# Screening crystals that contain aluminium for a target effective hole mass

Among 9 crystals that contain aluminium, one with an effective hole mass of 0.44 mₑ, within 0.05 mₑ, is sought. Calculations with AM05 in Quantum ESPRESSO 7.5 are run one candidate at a time.

For each candidate, earlier calculations provide the minimum direct gap. These values are given in the table.

| candidate | minimum direct gap (eV) |
|---|---|
| Al4SbAs3 (P3m1) | 0.58 |
| GaAlN2 (R3m) | 2.63 |
| Y2ScAlO6 (P-6m2) | 3.17 |
| YAlN2 (P4/mmm) | 0.41 |
| La2YAlO6 (P3m1) | 3.00 |
| AlP (wurtzite) | 2.30 |
| AlAs (zinc blende) | 1.85 |
| Al4As3P (P3m1) | 1.70 |
| ScAlO3 (R3c) | 4.88 |

Earlier results for crystals that contain aluminium show a trend. Those with a larger minimum direct gap mostly have a larger effective hole mass. We use this to guide the choice.

We start with ScAlO3, which gives 1.07 mₑ. Since the value is too high, we move to a smaller minimum direct gap. The candidate is Y2ScAlO6 (3.17 eV), which gives 1.41 mₑ. Y2ScAlO6 does not follow the rule of thumb. Its result lies further from the target, which shows that the minimum direct gap is not all that counts. The search continues. Since the value is too high, we move to a smaller minimum direct gap. The candidate is AlP (2.30 eV), which gives 0.44 mₑ. The value fits the target within the tolerance. The search ends after three runs.